This memo reports a search for the strain along [0001] under uniaxial stress at which LaYO3 (P3m1) has a transverse strain of -0.51 %, to within 0.05 %. All runs use MACE-MPA-0 in MACE. Only the following settings can be checked: -2, -1, +1 and +2 %.

A first calculation at -2 % returns 0.54 %. The value so far is too high. Since a crystal that is stretched in one direction usually shrinks across it, the next run moves to +1 %, which gives -0.26 %. On a linear estimate the target lies at about +1.9 %. Running at the nearest available setting, +2 %, yields -0.50 %. This lies within tolerance of the target of -0.51 %, and the search ends after three runs.